Using the unnamed code with r2SCAN, runs for BeTe (zinc blende) at different values of share of Be replaced by Mg are made until the band gap comes within 0.04 eV of 2.39 eV. Of all possible settings, only 0, 25, 75 and 100 % can be used in a run.

Starting point 75 % yields 2.94 eV.

That is too high, and one run does not show which way to move, so a second run goes at 0 %. It gives 2.38 eV.

This meets the tolerance. Search finished.

Exactly 2.39 eV would correspond to about 1.3 %, interpolated between runs.